This entry seeks the pressure at which NaSr2OsS6 (Fm-3m) has a volume per atom of 22.74 Å³. A deviation of 0.10 Å³ is accepted. The runs use PBE in SIESTA 5.4.2. Each run must use one of the settings 0, 1.5, 3 and 6 GPa.

Starting at 0 GPa gives a value of 23.37 Å³.
The value so far is too high. It is known that pressure lowers the volume per atom. The next setting is chosen on the side this points to. That setting is 3 GPa. It gives 22.17 Å³.
By a linear estimate, the target lies near 1.6 GPa. The next run uses 1.5 GPa, which is nearest. It gives 22.71 Å³.
The tolerance is met. The search is complete after three runs.